Target for this series: a density of 4.004 g/cm³ for LiAl2Ni (Heusler), within 0.010 g/cm³, by adjusting the pressure. Calculations are done with MACE-MPA-0 in MACE. Calculations could be carried out only at the following settings: 0, 2, 4 and 8 GPa.

The series began at 0 GPa, with a result of 3.939 g/cm³. Since the value so far is too low and pressure raises the density, the search continued with 4 GPa. This run gave 4.078 g/cm³. The last two results, joined by a straight line, indicate roughly 1.9 GPa. At 2 GPa, the closest setting, the result was 4.010 g/cm³. This result falls within the accepted tolerance around the target of 4.004 g/cm³. No further setting was tested.